This brief searches 8 crystals of space group R-3m that contain sulfur for a minimum direct gap of 0.73 eV within 0.10 eV. Candidates are calculated one by one with r2SCAN in VASP 6.6.1. The crystal structures had been relaxed beforehand with PBE. The candidates are listed below with their mean atomic mass, which is already known.

```
candidate	mean atomic mass (u)
CsLaS2	84.0
Sr2SO	55.8
Cd2SeS	84.0
Rb2Al2SO3	38.1
Cs2Al2SO3	50.0
Pb7Se3S4	129.7
Pb4SeS3	125.5
KYS2	48.0
```

Earlier results suggest that, within crystals of space group R-3m that contain sulfur, the minimum direct gap is mostly smaller where the mean atomic mass is higher. This informs the next choice. The first candidate is Rb2Al2SO3, with a minimum direct gap of 3.66 eV. The last result is too high, so a crystal with a higher mean atomic mass comes next: Pb4SeS3, at 125.5 u. It gives 0.75 eV. Close enough to 0.73 eV, so this crystal is the one looked for.